Finding the share of As replaced by P that gives Zn2Sn2SbAs3 (C2) a chosen mean nearest-neighbour distance

This page records a search for the share of As replaced by P at which the mean nearest-neighbour distance of Zn2Sn2SbAs3 (C2) comes to 2.475 Å, with a tolerance of 0.002 Å. All runs use SevenNet-0 in SevenNet 0.13.0. The runs are restricted to 0, 33.3, 66.7, 83.3 and 100 %. No other settings can be used.

Starting at 0 %, the result is 2.562 Å. With the first run at the end of the available range and its result too high, the search can only move one way. Next is 33.3 %, which gives 2.498 Å. The last step went the right way but not far enough, so the next run is at 83.3 %, further on. It gives 2.474 Å. The result lies within the tolerance, which ends the search after three runs. If we interpolate between the runs, exactly 2.475 Å corresponds to about 81.2 %.

Summary of runs, earliest first:

```
share replaced (%),mean nearest-neighbour distance (Å)
0,2.562
33.3,2.498
83.3,2.474
```